**Matching a desired effective electron mass within a set of crystals that contain zirconium**

The question here is which of 9 crystals that contain zirconium has an effective electron mass of 1.10 mₑ, within 0.03 mₑ. The effective electron mass is calculated one candidate at a time with mBJ in VASP. These calculations start from structures that had previously been relaxed with PBEsol.

Earlier calculations provide the minimum direct gap for every candidate, as summarised below.

```json
[
  {"candidate": "BaSrZr2O6 (Amm2)", "minimum direct gap (eV)": 4.624},
  {"candidate": "ZrSnPb2O6 (I4mm)", "minimum direct gap (eV)": 3.698},
  {"candidate": "Zr2SN2 (P-3m1)", "minimum direct gap (eV)": 2.260},
  {"candidate": "Zr3GeO8 (Cm)", "minimum direct gap (eV)": 4.976},
  {"candidate": "SrZr2PbO6 (I-42m)", "minimum direct gap (eV)": 4.291},
  {"candidate": "ZrHfTiGeO8 (I-4)", "minimum direct gap (eV)": 4.396},
  {"candidate": "Sr3ZrTi2O9 (P-3m1)", "minimum direct gap (eV)": 3.441},
  {"candidate": "KZr2BiO6 (P4/mmm)", "minimum direct gap (eV)": 3.834},
  {"candidate": "ZrSi2SnO8 (I-4m2)", "minimum direct gap (eV)": 4.494}
]
```

Earlier results for crystals that contain zirconium show that those with a larger minimum direct gap mostly have a larger effective electron mass. This guides the choice of the next candidate. The search begins with SrZr2PbO6. Its calculated effective electron mass is 0.81 mₑ. That is below the target, so we choose ZrSi2SnO8, whose minimum direct gap of 4.494 eV is larger. It gives 0.53 mₑ. Against expectation, the result for ZrSi2SnO8 is further off. The minimum direct gap is only a rough guide, and the search proceeds. Since the value is too low, the next candidate is Zr3GeO8, with a larger minimum direct gap of 4.976 eV. Its result is 1.11 mₑ. This crystal therefore meets the requirement, which completes the search.